At which biaxial strain in the (100) plane does Si3GeO8 (C2) have a volume per atom of 13.565 Å³, within 0.050 Å³? To find out, we run LDA calculations in Quantum ESPRESSO at several settings. Calculations are available only at -2, -1, 0, +1 and +2 %, so the answer has to be chosen from among these settings.

The first run, at 0 %, gives 13.704 Å³.

As the value we have is too high, we use the fact that stretching a crystal usually gives it more volume to decide where to go next. This points to −2 %, for which the calculation gives 13.195 Å³.

A straight line through the last two runs reaches the target at about −0.5 %. The nearest available setting is −1 %, which gives 13.445 Å³.

Although 13.565 Å³ falls between the results for the neighbouring settings −1 % and 0 %, neither of them comes within the tolerance, so the search ends without a match. Of the two, −1 % comes closest with 13.445 Å³, and interpolating linearly between them puts the target near −0.5 %.